The goal is a band gap of 2.49 eV for YAl5N6 (P3m1), give or take 0.01 eV. The question is what biaxial strain in the (11-20) plane gets there. We use PBE calculations in Quantum ESPRESSO to find out. Runs were possible at a fixed set of settings only. These were 0, +1.5, +3 and +4.5 %.

A first calculation at 0 % gives 2.56 eV.

A value that is too high at an end of the range leaves just one direction to go. So the search moves to +3 %. This run gives 2.49 eV. That is within the tolerance, and the search ends.